We looked for a crystal among 11 molybdenum vacancies whose defect formation energy is 6.91 eV, with a tolerance of 0.20 eV. Each candidate was calculated in turn with PBE+D3(BJ) in the unnamed code. The table below lists the maximum shift of a host atom of each candidate, taken from earlier calculations.

```
candidate   crystal structure                                      defect  max. shift of a host atom (Å)
WMoTe4                 P2_1/m                Mo vacancy, cell of 23 atoms                            0.6
WMo3Se6S2                  Cm  Mo vacancy (site 1 of 3), cell of 23 atoms                            0.5
MoTe2                  P2_1/m  Mo vacancy (site 1 of 2), cell of 23 atoms                            0.6
NbWMo2S8                 Imm2                Mo vacancy, cell of 23 atoms                            0.6
Mo4TeSe4S3               P3m1  Mo vacancy (site 2 of 4), cell of 47 atoms                            0.1
TiTaMo2S8                Pmm2  Mo vacancy (site 2 of 2), cell of 23 atoms                            0.1
Mo4TeSe7                 P3m1  Mo vacancy (site 1 of 4), cell of 47 atoms                            0.1
WMo3Te7S                   Pm  Mo vacancy (site 2 of 3), cell of 47 atoms                            0.3
WMo3S8                   Pmm2  Mo vacancy (site 3 of 3), cell of 23 atoms                            0.0
TaMoSe4                 P-6m2                Mo vacancy, cell of 23 atoms                            0.1
TaMoS4                  P-6m2                Mo vacancy, cell of 23 atoms                            0.1
```

Among molybdenum vacancies, earlier results show that a lower defect formation energy is mostly found where the maximum shift of a host atom is larger. This guided our choice. First we calculated the Mo vacancy in MoTe2: 2.17 eV. This is too low, so next we tried a crystal with a smaller maximum shift of a host atom: the Mo vacancy in WMo3S8, whose maximum shift of a host atom is 0.0 Å. It gives 6.92 eV. This crystal fits the target of 6.91 eV, and the search ends after two runs.